**Tuning the band gap of Sr2CrN3 (P-1) through the pressure**

Our question concerns Sr2CrN3 (P-1): what pressure brings its band gap to 0.570 eV, give or take 0.006 eV? To find out, we run PBEsol calculations in SIESTA. For this task, the runs have been set up at 0, 3, 6 and 12 GPa and at no other settings.

We begin with a run at 0 GPa, which gives 0.646 eV. Since the first run already sat at an end of the range and came out too high, the search can only move the other way. 3 GPa gives 0.599 eV. If we draw a straight line through the two most recent results, it meets the target near 4.9 GPa. We therefore run at 6 GPa, the closest setting we can use, and get 0.572 eV. This meets the target of 0.570 eV within the tolerance, and the search is complete.